Calculations with PBEsol in the unnamed plane-wave code were used to locate the share of P replaced by As at which the maximum zone-centre vibration frequency of BP (wurtzite) came to 769.1 cm⁻¹, within 5.0 cm⁻¹. Only the settings 0, 25, 50, 75 and 100 % were available for the calculations.

The search began at 100 %, which gave 711.2 cm⁻¹. An extreme setting was used first, and its result was too low. This left settings on one side only. Of these, 75 % was calculated next, with a result of 737.5 cm⁻¹. Drawing a straight line through the last two points gave an estimate of about 45 %. The nearest available setting was 50 %, which gave 768.0 cm⁻¹. This met the target of 769.1 cm⁻¹ within the tolerance, completing the search after three runs.